**Search over strain along [0001] under uniaxial stress for a set density of WN (WC type)**

Aim: find the strain along [0001] under uniaxial stress at which WN (WC type) has a density of 16.18 g/cm³ (tolerance 0.01 g/cm³). Method: PET-OMAD-S, run in UPET 0.3.1. Possible settings for the runs: 0, +1.5, +3 and +4.5 % only.

First run at 0 %: 16.26 g/cm³. The result is too high, and stretching a crystal usually lowers its density. Moved to +3 % accordingly, which gives 16.10 g/cm³.

Drawing a straight line through the last two points puts the target near +1.5 %. The closest setting on offer is +1.5 %. Result: 16.18 g/cm³. Inside the tolerance, so search finished. Total: three runs.